There are 11 crystals that contain magnesium to choose from. We look for one with an elastic constant C44 of 84.73 GPa, within 3.00 GPa, calculating one candidate at a time with PBE in VASP. Previous calculations supply the volume per atom for all candidates. They are listed below.

| candidate | structure | volume per atom (Å³) |
|---|---|---|
| RbMgScN2 | P-4m2 | 20.5 |
| Mg4TiN4 | P-43m | 12.6 |
| Mg2ZnCdO4 | P4/mmm | 11.1 |
| Mg2ZnS3 | P3m1 | 22.1 |
| MgPd3 | Cu3Au type | 15.6 |
| MgGeSeS | R3m | 20.8 |
| Mg4PCl5 | P-62m | 25.1 |
| MgCd3SeS3 | P3m1 | 26.3 |
| K2Mg2SbP | P3m1 | 35.6 |
| Sr2MgMoO6 | Fm-3m | 12.7 |
| Mg2AsBr | R3m | 29.9 |

Among crystals that contain magnesium, a larger volume per atom has in earlier results mostly gone together with a lower elastic constant C44. The search draws on this tendency.

A first calculation for RbMgScN2 gives an elastic constant C44 of 1.63 GPa.

Too low a result points to a crystal with a smaller volume per atom. The choice is Mg2ZnCdO4, with 11.1 Å³. It yields 84.85 GPa.

The result falls within the tolerance around the target. This crystal is therefore the one looked for, found after two runs.